Finding the pressure at which Cu7Ag (P-6m2) reaches a target lattice parameter c

This section determines which pressure brings the lattice parameter c of Cu7Ag (P-6m2) to 7.28 Å within 0.01 Å, using PBEsol in VASP 6.6.1. Calculations are available only at 0, 3, 6, 9 and 12 GPa.

The first run, at 12 GPa, gives 7.11 Å. So far the value is too low. It is known that pressure usually shortens the lattice parameters. The next run accordingly used 6 GPa and obtained 7.19 Å. A straight line through the previous two results crosses the target at about −0.7 GPa. Taking the nearest available setting, 0 GPa, yields 7.30 Å. The runs at 0 GPa and 6 GPa fall on either side of the target. A run at 3 GPa, between the two, gives 7.24 Å. Between 0 GPa and 3 GPa no further setting is available, and neither of their results lies within the tolerance of the target value. The target, 7.28 Å, would be reached at about 1.0 GPa on a straight line between them. The closest result is that of 0 GPa, 7.30 Å.